## Which pressure gives Zr4Pt7Ge6 (Im-3m) the wanted lattice parameter a

Question: which pressure brings the lattice parameter a of Zr4Pt7Ge6 (Im-3m) to 8.281 Å, within 0.007 Å? Method: r2SCAN in VASP. The choice of setting is limited to 0, 2.5, 5 and 10 GPa.

First run: 8.316 Å at 0 GPa.
A value that is too high calls for a change of setting. It is known that pressure usually shortens the lattice parameters. This points to 2.5 GPa. With 2.5 GPa, the value is 8.279 Å.
This is within the tolerance of the target. The search ends.